At what biaxial strain in the (100) plane does the density of ZrHfTi2Si8 (Pm) come to 5.360 g/cm³, within 0.009 g/cm³? Calculations with SevenNet-l3i5 in SevenNet answer this. The available settings are limited to -1.6, -0.8, 0, +0.8 and +1.6 %.

We start at -0.8 % and get 5.311 g/cm³.

Our current value is too low, and stretching a crystal usually lowers its density. The search therefore moves to -1.6 %, which gives 5.354 g/cm³.

The result falls within the tolerance, so the search is finished after two runs.